Using VASP with PBE+D3(BJ), several runs were made to find the pressure at which Mo4Se7S (Cm) has a lattice parameter b of 3.229 Å, allowing a difference of 0.002 Å. It should be kept in mind that runs are possible only at 0, 1, 2, 3 and 4 GPa.

The value at 0 GPa, the first setting tried, is 3.261 Å. Because pressure usually shortens the lattice parameters, and the value at this point is too high, it makes sense to move to 1 GPa. This run gave 3.250 Å.

Drawing a straight line through the last two results puts the target at about 2.9 GPa. The closest available setting is 3 GPa, and there the value is 3.230 Å. With this value inside the tolerance, the search is finished.

All of these runs are collected in the following table, in the order they were carried out.

```
pressure (GPa)  b (Å)
0               3.261
1               3.250
3               3.230
```